We ask at which pressure the lattice parameter c of MgTe (P6_3/mmc) reaches 5.742 Å, within 0.020 Å. We answer this with LDA calculations in GPAW 26.7.0. Calculations are available only at 0, 2, 4, 6 and 8 GPa.

The first run, at 6 GPa, gives 5.796 Å. The result to date is too high. The next step follows from the fact that pressure usually shortens the lattice parameters. Setting 8 GPa gives 5.735 Å. With this result inside the tolerance, the search stops.